Which of 12 crystals of space group Cmcm has a longitudinal speed of sound of 5.891 km/s, within 0.200 km/s, is determined by calculating the longitudinal speed of sound of one candidate at a time with rigid-ion Morse in LAMMPS 22 Jul 2025.

The mean nearest-neighbour distance of each candidate is known from earlier calculations and is listed below.

```
candidate  mean nearest-neighbour distance (Å)
ZrAl2O5                                   1.87
Li4SnO4                                   1.96
ZnGe2O5                                   1.82
MgGe2O5                                   1.82
Li4SiO4                                   1.78
Ba2SrO3                                   2.66
BaSrZrO4                                  2.23
Al2SnO5                                   1.84
Sc2SnO5                                   2.03
BaSr2O3                                   2.60
MgZr2O5                                   2.04
BaCaZr2O6                                 2.20
```

The selection relies on a trend seen in earlier results for crystals of space group Cmcm: a larger mean nearest-neighbour distance mostly accompanies a lower longitudinal speed of sound. For the first candidate, ZnGe2O5, the longitudinal speed of sound comes out as 7.401 km/s. As the result lies above the target, BaCaZr2O6 is chosen next for its larger mean nearest-neighbour distance of 2.20 Å. It yields 7.298 km/s. This is above the target, so a crystal with a larger mean nearest-neighbour distance is taken next: BaSr2O3, with a mean nearest-neighbour distance of 2.60 Å. It gives 4.482 km/s. This is below the target, so a crystal with a smaller mean nearest-neighbour distance is taken next: BaSrZrO4, with a mean nearest-neighbour distance of 2.23 Å. It gives 5.907 km/s. This lies within the tolerance, which identifies this crystal as the one sought.